**Transverse speed of sound of crystals of four elements: selection of a candidate**

The transverse speed of sound of 11 crystals of four elements is calculated one candidate after another with PBEsol in VASP 6.6.1, until one is within 0.1 km/s of 1.6 km/s.

The following table gives the mean nearest-neighbour distance of every candidate. These values come from earlier calculations.

| candidate | structure | mean nearest-neighbour distance (Å) |
|---|---|---|
| Hf2SiGeO8 | P2/m | 1.8907 |
| HfBN2Cl | I-4m2 | 1.7818 |
| GaInBP3 | P3m1 | 2.1956 |
| Cs2Cd2I5Br | I4/mmm | 3.1219 |
| Al3GaSb3As | Pm | 2.5659 |
| TiNb3CN3 | R3m | 2.1516 |
| Zr4AlSiN2 | P-6m2 | 2.4078 |
| Hg5TeSeS3 | R3m | 2.5916 |
| Zn2BeSeS2 | Imm2 | 2.1933 |
| B3SbAsP | Imm2 | 2.0635 |
| Cd6TeSe3S2 | P3m1 | 2.5964 |

For crystals of four elements, earlier results indicate that the transverse speed of sound is mostly lower when the mean nearest-neighbour distance is larger. This rule guided the next choice.

The search begins with HfBN2Cl, which gives 2.2 km/s.

The value is above the target, and Hf2SiGeO8, with a larger mean nearest-neighbour distance of 1.8907 Å, is tried next. It gives 4.0 km/s.

Contrary to the rule of thumb, Hf2SiGeO8 gives a value further from the target, so mean nearest-neighbour distance is not the only factor. Since the value is too high, the next candidate should have a larger mean nearest-neighbour distance. Cd6TeSe3S2 (2.5964 Å) is chosen and gives 1.6 km/s.

This is the crystal being searched for, and the search ends after three runs.